The goal is a volume per atom of 18.459 Å³ for AlGaCu2S4 (I-4), within 0.030 Å³. We vary the biaxial strain in the (001) plane and calculate with PBE in the unnamed code. Calculations are available only at -3, -2, -1 and 0 %.

Run one uses 0 % and gives 18.972 Å³. The value so far is too high. Since stretching a crystal usually gives it more volume, the next run uses -1 %. It gives 18.812 Å³. Drawing a straight line through the last two results points to about -3.2 %. At the nearest setting, -3 %, the result is 18.472 Å³. This is within the tolerance of the target, so the search stops.